On the choice of pressure for a specified Fermi velocity in InSi (I-4m2)

We determine the pressure for which the Fermi velocity of InSi (I-4m2) comes to 10.627 ×10⁵ m/s, within 0.010 ×10⁵ m/s, by a sequence of calculations with revTPSS in VASP. Before these calculations, the structures were relaxed with PBEsol. At settings other than 0, 0.5, 1, 1.5 and 2 GPa, no runs could be done.

A first run is made at 0 GPa. It gives 10.452 ×10⁵ m/s.
The first run was made at one end of the available range of settings, and its value was too low. Only settings on one side therefore remain, and the next run, at 1 GPa, gives 10.556 ×10⁵ m/s.
Drawing a straight line through the two most recent results gives an estimate of about 1.68 GPa. At the nearest available setting, 1.5 GPa, the value is 10.605 ×10⁵ m/s.
The direction was correct, the step too small. Continuing to 2 GPa gives 10.653 ×10⁵ m/s.
Of the two neighbouring settings 1.5 GPa and 2 GPa, whose results bracket the target of 10.627 ×10⁵ m/s, neither lies within the tolerance. The best available value is 10.605 ×10⁵ m/s, obtained at 1.5 GPa. A linear interpolation places the target at about 1.73 GPa.